A crystal with a chosen volume per atom among crystals of space group P-3m1

Which of 9 crystals of space group P-3m1 has a volume per atom of 11.92 Å³, within 0.60 Å³? The volume per atom was calculated with PBEsol in VASP 6.6.1, one candidate at a time. The table below gives the mean atomic mass of each candidate, which is known beforehand.

```
candidate  mean atomic mass (u)
Hf2As2S                     108
Hf2SN2                       83
CeY2H9                       27
TiTl2F6                      63
HfNb2N3                      68
Co2NiCu3                     61
NbMo2N3                      54
Y3Mg2Al                      57
Cd5HgTe6                    127
```

Among crystals of space group P-3m1, a higher mean atomic mass has mostly gone with a larger volume per atom in earlier results, and the search uses this.

First in line is CeY2H9. Its volume per atom is 8.70 Å³. That is too low, so a crystal with a higher mean atomic mass comes next: NbMo2N3, with a mean atomic mass of 54 u. It gives 10.10 Å³. A straight line through the last two results puts the target at a mean atomic mass of about 89 u. Of the crystals left, Hf2SN2 comes nearest (83 u), and it gives 13.87 Å³. A straight-line estimate through the last two results lands at a mean atomic mass of about 68 u. Since HfNb2N3, at 68 u, is closest among the rest, it was run next and gave 10.76 Å³. After four runs, the search stops without a match. Going by the results so far and the rule that guided the search, the crystal we want should have a mean atomic mass between 68 u and 83 u, but none of the candidates not yet computed falls in that range. The closest result came from HfNb2N3, at 10.76 Å³.